BaSr2Ti3O9 (P-3m1): which biaxial strain in the (0001) plane gives a density of 5.46 g/cm³, to within 0.01 g/cm³? Calculations with r2SCAN in VASP 6.6.1 should answer this. The available settings are -0.5, 0, +0.5 and +1 %. No runs are possible between or beyond them.

At 0 % the result is 5.42 g/cm³. -0.5 % next, because the value is too low and stretching a crystal usually lowers its density. Result: 5.46 g/cm³. This is close enough to 5.46 g/cm³, so the search ends here, after two runs.